Question: which of 13 crystals of space group R3m that contain arsenic has a band gap of 0.517 eV, within 0.050 eV? The band gap is calculated for one candidate at a time, with r2SCAN in VASP. Geometries come from an earlier relaxation with PBE. Already available for all candidates is the mean atomic mass:

| candidate | mean atomic mass (u) |
|---|---|
| Al2In2As3P | 67.4 |
| Al3InAs3P | 56.4 |
| Al4In4Sb4AsP3 | 76.4 |
| AlGaIn2AsP3 | 61.8 |
| AlIn3AsP3 | 67.4 |
| MgIrAs2 | 91.6 |
| Al8AsP7 | 31.7 |
| NiAgAsBr | 80.3 |
| In5As2P3 | 81.7 |
| AlGa3SbAs3 | 72.8 |
| NiSnAs2 | 81.8 |
| Mg2AsCl | 39.7 |
| HgPtAs2 | 136.4 |

Choice of candidate uses a trend from earlier results: among crystals of space group R3m that contain arsenic, those with a higher mean atomic mass mostly have a smaller band gap.

The first calculation, for NiAgAsBr, gives 0.000 eV.

The result is below target. Next comes Al3InAs3P, whose mean atomic mass is lower at 56.4 u, and it gives 1.346 eV.

Linear estimate: target at a mean atomic mass near 71.1 u. Of the remaining candidates, AlGa3SbAs3 at 72.8 u comes closest. Result: 0.502 eV.

That matches. Search done after three runs.